Finding the biaxial strain in the (001) plane that gives AlGa2N3 (Cm) the minimum direct gap we want

The question here is simple: which biaxial strain in the (001) plane gives AlGa2N3 (Cm) a minimum direct gap of 2.451 eV, to within 0.010 eV? We answer it step by step with PBE calculations in ABINIT. Runs are possible at -0.75, 0, +0.75 and +1.5 %, and at no other settings in between or beyond these.

A first run at 0 % returns 2.409 eV. Since the result is too low and one point tells us nothing about the direction, we add a run at +1.5 %. This gives 2.232 eV.

We moved in the wrong direction. Going to the other side, at −0.75 %, gives 2.451 eV. The result is close enough to the target value of 2.451 eV, so no further runs are needed.